I searched 14 crystals of space group Imm2 for one with an effective hole mass of 1.505 mₑ, allowing 0.060 mₑ either way. The effective hole mass of each candidate came from a separate PBE calculation in CP2K 2026.2. The crystal structures themselves had been relaxed beforehand with a different method, r2SCAN. The table below lists the band gap for each candidate, as known from earlier calculations.

```json
[
  {"candidate": "Al2GaSb3", "band gap (eV)": 0.78},
  {"candidate": "SiGeSn2O8", "band gap (eV)": 1.75},
  {"candidate": "Zr2SiGeO8", "band gap (eV)": 2.40},
  {"candidate": "Al2GaAs3", "band gap (eV)": 1.41},
  {"candidate": "SrGe6N8", "band gap (eV)": 2.98},
  {"candidate": "Hf2SiGeO8", "band gap (eV)": 2.54},
  {"candidate": "Al2GaP3", "band gap (eV)": 1.62},
  {"candidate": "BaSi6N8", "band gap (eV)": 3.32},
  {"candidate": "NaLaHf2O6", "band gap (eV)": 4.06},
  {"candidate": "CaGe6N8", "band gap (eV)": 3.00},
  {"candidate": "SrSi6N8", "band gap (eV)": 3.27},
  {"candidate": "MgZn2Te3", "band gap (eV)": 1.50},
  {"candidate": "MgSc2SnO6", "band gap (eV)": 1.64},
  {"candidate": "MgSc2PbO6", "band gap (eV)": 0.68}
]
```

A helpful pattern from earlier work on crystals of space group Imm2 is that those with a larger band gap mostly have a larger effective hole mass. We can use that to decide which candidate to try.

The search begins with MgSc2PbO6. Its effective hole mass is 1.107 mₑ. That is too low, so the next candidate should have a larger band gap: Al2GaAs3, with a band gap of 1.41 eV. It gives 0.187 mₑ. This time the rule of thumb failed: Al2GaAs3 ended up further from the target. Clearly there is more to it than the band gap, but the search continues. Since the value falls short, the next candidate is BaSi6N8, whose band gap of 3.32 eV is larger. The result is 1.693 mₑ. A straight line through the last two results puts the target at a band gap of about 3.08 eV. Of the crystals left, CaGe6N8 comes nearest (3.00 eV), and it gives 1.473 mₑ. That is close enough to 1.505 mₑ, so the search stops with this crystal.